Adjusting share of Mo replaced by W to reach a target lattice parameter c for MoSn2 (P6_222)

Search over share of Mo replaced by W for MoSn2 (P6_222): the lattice parameter c should come to 7.360 Å within 0.001 Å. Calculations: LDA, the unnamed code. The available settings are 0, 33.3, 66.7 and 100 %, and no runs can be made at other values.

Initial setting 66.7 % gives 7.369 Å. Too high. One run does not show which way to go, so a second run is made at 33.3 %: 7.360 Å. This is within the tolerance, so the search ends.